# Searching crystals of space group C2 for a chosen band gap

Among 12 crystals of space group C2, we looked for a crystal whose band gap came to 4.526 eV, to within 0.200 eV, running LDA in GPAW for one candidate at a time. All the crystal structures had been relaxed beforehand with PBEsol, and those were the structures the calculations used.

For every candidate the mean atomic mass was on hand from the start, listed in the table below.

```
candidate	mean atomic mass (u)
CuPt	129.31
Li2Ta2SiGeO10	39.78
HfW2O6	71.35
Al2GaInTe2Se2	81.46
ZrHfO4	55.62
ZrSnO4	45.66
Si3GeO8	23.74
Cd2Ge2BiAs2P	94.98
Zr2Hf2TiAlN6	58.19
Si3SnO8	27.58
Si3PbO8	34.95
AgAuSb3	134.02
```

Earlier results for crystals of space group C2 showed that those with a higher mean atomic mass mostly had a smaller band gap. We used that to guide the choice.

We started with ZrSnO4, which gave 2.578 eV. Since the result was below the target, we moved to a lower mean atomic mass and took Si3GeO8 (23.74 u), which gave 4.668 eV. So this was the crystal we had been looking for.